We calculate the band gap of 14 crystals of space group P-43m one by one with PBE in Elk until one reaches 3.40 eV within 0.10 eV. Before these calculations, the crystal structures are relaxed with PBEsol.

The mean atomic mass of each candidate is already known and appears in the following table.

\begin{tabular}{lr}
\hline
candidate & mean atomic mass (u) \\
\hline
Al4As3P & 45.46 \\
NaAg3I4 & 106.78 \\
NbAg3S4 & 68.09 \\
Tl4SnS4 & 118.27 \\
BaNa3LuSe4 & 77.46 \\
TaCu3Se4 & 85.93 \\
Sn5C3 & 78.70 \\
Ta3SiGe4 & 107.68 \\
Al3GaP4 & 34.32 \\
SiGe7 & 67.06 \\
TaCu3Te4 & 110.25 \\
ScAl3N4 & 22.74 \\
Al3BN4 & 18.47 \\
Cd4TeS3 & 84.18 \\
\hline
\end{tabular}

The choice follows a trend from earlier results for crystals of space group P-43m: where the mean atomic mass is higher, the band gap is mostly smaller. The search starts at Tl4SnS4, whose band gap is 1.06 eV. This is too low, so we turn to a crystal with a lower mean atomic mass: Al4As3P, with 45.46 u, which gives 1.35 eV. The value falls short of the target, so we move to Al3BN4, whose mean atomic mass of 18.47 u is lower. It gives 3.37 eV. The result matches the target within the tolerance, which identifies this crystal as the one sought.